The task here is to find the pressure at which HgSe (rock salt) has a change in volume per atom of -8.5 %, allowing 0.3 % either way. The calculations use PET-OMat-S in UPET. For this question, I am limited to 1.5, 3, 4.5 and 6 GPa.

A run at 4.5 GPa comes first, and it yields -6.7 %.

Since the result lies above the target and one run says nothing about the direction, I add a run at 1.5 GPa, which gives -2.7 %.

A linear estimate based on the last two runs gives about 5.8 GPa. Since 6 GPa is the nearest setting available, I run it and find -8.5 %.

The result is close enough to the target, so I end the search after three runs.